Setting the mean nearest-neighbour distance of AlSb (wurtzite) by variation of strain along [0001] under uniaxial stress

Calculations with PET-OMat-S, performed in UPET 0.3.1, were used to establish at which strain along [0001] under uniaxial stress the mean nearest-neighbour distance of AlSb (wurtzite) came to 2.696 Å within a tolerance of 0.001 Å. No settings other than -2.25, -1.5, -0.75 and 0 % could be used for the runs.

Starting at -0.75 %, the calculation gave a value of 2.694 Å.
The current value was too low, and because stretching a crystal usually moves its atoms apart, the search turned to the side this implied. At 0 % the result was 2.696 Å.
The value was within the tolerance, so the search concluded after two runs.